The target is a minimum optical phonon frequency of 180.20 cm⁻¹ for TiCu (P4/nmm), with a tolerance of 0.90 cm⁻¹, and the setting to be varied is the pressure. The calculations are done with EAM in LAMMPS. Runs can be carried out only at 0, 2, 4, 6 and 8 GPa, so the answer has to be found among these settings.

Starting at 8 GPa, the calculation returns 184.50 cm⁻¹. The search began at one of the two extreme settings, and the value obtained there was too high. This leaves only the settings on a single side as options, and 4 GPa was run next. It gave 176.24 cm⁻¹. A straight line through the last two results reaches the target at about 5.9 GPa. The nearest available setting is 6 GPa, which gives 180.47 cm⁻¹. This is close enough to the target to end the search, which took three runs in total.